The task here is to find the share of Se replaced by S at which the lattice parameter c of Se (P3_121) comes to 4.432 Å, within 0.020 Å. We answer it by calculation with PBE+D3(BJ) in GPAW 26.7.0. We are restricted to the settings 0, 33.3, 50, 91.7 and 100 %, since these are the only ones for which calculations can be run.

A first calculation at 50 % yields 4.781 Å. Since the value is too high and a single run gives no direction, a further run follows at 91.7 %. It gives 4.481 Å. The last two runs, joined by a straight line, point to roughly 98.5 %. At 100 %, the nearest available setting, the result is 4.433 Å. This is close enough to the target, and no further run is needed.